Looking through crystals of three elements to match a required mean nearest-neighbour distance

Among 14 crystals of three elements, the aim was to find one with a mean nearest-neighbour distance of 2.383 Å, within 0.030 Å. Each candidate was calculated separately with PET-OMat-S in UPET. The mean atomic mass of each candidate was already known and is listed in the following table.

```json
[
  {"candidate": "TaNb3N4", "structure": "Pm", "mean atomic mass (u)": 64.46},
  {"candidate": "SnPbO3", "structure": "R3c", "mean atomic mass (u)": 74.78},
  {"candidate": "DyIr3B2", "structure": "P6/mmm", "mean atomic mass (u)": 126.80},
  {"candidate": "La2Zn6Ge3", "structure": "P-62m", "mean atomic mass (u)": 80.73},
  {"candidate": "HgPt2Te3", "structure": "P-3m1", "mean atomic mass (u)": 162.26},
  {"candidate": "CdPb2Cl6", "structure": "P-31m", "mean atomic mass (u)": 82.17},
  {"candidate": "VPO4", "structure": "I-4", "mean atomic mass (u)": 24.32},
  {"candidate": "Al3Cu2Ag", "structure": "P2/m", "mean atomic mass (u)": 52.65},
  {"candidate": "Li6SeC", "structure": "P-6m2", "mean atomic mass (u)": 16.58},
  {"candidate": "TiCuSn", "structure": "P6_3mc", "mean atomic mass (u)": 76.71},
  {"candidate": "NaLi3Se2", "structure": "Cmme", "mean atomic mass (u)": 33.63},
  {"candidate": "RuGeS", "structure": "Pmn2_1", "mean atomic mass (u)": 68.59},
  {"candidate": "Ta3Cr3N4", "structure": "P4mm", "mean atomic mass (u)": 75.49},
  {"candidate": "GdScSi2", "structure": "Amm2", "mean atomic mass (u)": 64.59}
]
```

Earlier results for crystals of three elements showed that those with a higher mean atomic mass mostly had a larger mean nearest-neighbour distance, and this was used to guide the choice of candidates.

The first candidate was Ta3Cr3N4, with a calculated mean nearest-neighbour distance of 2.061 Å. The value was too low. The next candidate therefore had a higher mean atomic mass: DyIr3B2, with 126.80 u, which gave 2.375 Å. The result was within the tolerance, so this crystal was the one looked for.